## Finding the strain along [1-100] under uniaxial stress that gives YSc4N5 (R-3m) the wanted uniaxial stress

For YSc4N5 (R-3m), the uniaxial stress should come to 7.132 GPa, within 0.700 GPa, and the task is to find the strain along [1-100] under uniaxial stress that does this. Calculations are made with r2SCAN in VASP 6.6.1. The setup allows runs at -2, -1, +1 and +2 %, with no settings in between or beyond these.

The first run, at -2 %, gives -7.753 GPa. The value so far is too low. Since more stretching needs more tensile stress, the next run moves to +1 %, which gives 3.529 GPa.

The straight line through the two latest points crosses the target at roughly +2.0 %. At +2 %, the nearest setting, the value is 6.962 GPa. The run at +2 %, with 6.962 GPa, meets the target. Three runs were needed.